**Matching a target elastic constant C13 within crystals of space group P3m1**

Among 11 crystals of space group P3m1, one with an elastic constant C13 of 167.9 GPa is sought. The tolerance is 4.0 GPa. Calculations use PBEsol in the unnamed plane-wave code and cover one candidate per run. The following table gives the mean nearest-neighbour distance of the candidates. These values come from earlier calculations.

```
candidate     mean nearest-neighbour distance (Å)
HfMoSi2C4                                   1.942
Ga6SbAs5                                    2.462
MgZnHgTe3                                   2.709
AlGaBi2                                     2.742
Ga4In2Sb3As3                                2.539
In3NiCu                                     2.619
B3SbAsP                                     2.033
TaSiN2                                      1.834
Rb2KNb3O9                                   2.071
GaInSb2                                     2.697
AlGa3In2Sb6                                 2.677
```

The choice of candidates relies on earlier results for crystals of space group P3m1. There, the elastic constant C13 mostly falls as the mean nearest-neighbour distance rises. Those with a larger mean nearest-neighbour distance mostly have a lower elastic constant C13.

The first calculation is for GaInSb2. The result is 23.9 GPa. The result falls short. The search moves to a smaller mean nearest-neighbour distance. The candidate is HfMoSi2C4, at 1.942 Å. The result is 134.7 GPa. The value lies below the target. So the next candidate should have a smaller mean nearest-neighbour distance. TaSiN2 is chosen, at 1.834 Å. Its result is 170.3 GPa. This is the crystal looked for. The search concludes.